**Searching crystals that contain arsenic for a target band gap**

Using Quantum ESPRESSO 7.5 with PBE, band gap is calculated candidate by candidate to find which of 12 crystals that contain arsenic reaches 2.88 eV within 0.10 eV.

The mean atomic mass of each candidate is already known and listed below.

| candidate | structure | mean atomic mass (u) |
|---|---|---|
| NbAs | I4_1md | 83.91 |
| Al3Ga3As4P2 | Pmn2_1 | 54.31 |
| Cs3SbAsCl9 | P3m1 | 65.32 |
| Ni2AsI | P-6m2 | 79.80 |
| Li2BiAsF12 | P-1 | 32.86 |
| Al4As3P | Cc | 45.46 |
| In6AsP5 | R3 | 76.56 |
| Ga3In3SbAs2P3 | Pm | 76.51 |
| CrAs | Pnma | 63.46 |
| AlInAs2N4 | P-4m2 | 43.46 |
| Li3AlMo2As2O14 | P-1 | 27.89 |
| LiBeAs | P4/nmm | 30.29 |

Among crystals that contain arsenic, a higher mean atomic mass has mostly gone with a smaller band gap in earlier results. The choice of candidates follows this trend.

First in line is Li2BiAsF12, with a band gap of 2.77 eV.

Next is LiBeAs, whose mean atomic mass of 30.29 u is lower. Its result is 1.00 eV.

For LiBeAs, the value departs from the target despite the guidance from mean atomic mass. Other factors evidently matter, and the search goes on. A lower mean atomic mass is needed, and Li3AlMo2As2O14 (27.89 u) is calculated next, returning 2.82 eV.

Matching the target of 2.88 eV, this crystal is the one sought, found after three runs.